This section searches 8 crystals that contain nitrogen for one whose effective electron mass is 0.381 mₑ, within 0.030 mₑ. Each candidate is calculated separately with LDA in Elk 10.4.9. Structural relaxation preceded these calculations and was performed with PBEsol. The table below lists the minimum direct gap of each candidate as obtained in earlier calculations.

| candidate | minimum direct gap (eV) |
|---|---|
| ScInN2 (R-3m) | 2.54 |
| YSc2GaN4 (C2/m) | 1.07 |
| AlBN2 (P-4m2) | 2.97 |
| HfNF (half-Heusler) | 4.08 |
| YIn4N5 (R-3m) | 0.55 |
| InB3N4 (P-43m) | 3.38 |
| Ca3SbN (Pm-3m) | 0.32 |
| NaHfCuN2 (P-4m2) | 0.92 |

Earlier results for crystals that contain nitrogen show that a larger minimum direct gap mostly goes with a larger effective electron mass. This tendency guided the choice of candidates. Ca3SbN is calculated first and gives 0.133 mₑ. To raise the result, a candidate with a larger minimum direct gap is selected: YSc2GaN4 (1.07 eV), giving 0.303 mₑ. The result lies below the target, so ScInN2, whose minimum direct gap is larger at 2.54 eV, is calculated next. It yields 0.696 mₑ. Within the set of candidates, the search produced no match. According to the results and the rule governing the search, a minimum direct gap between 1.07 eV and 2.54 eV would be required. No untried candidate has a value in this interval. The result closest to it was 0.303 mₑ, for YSc2GaN4.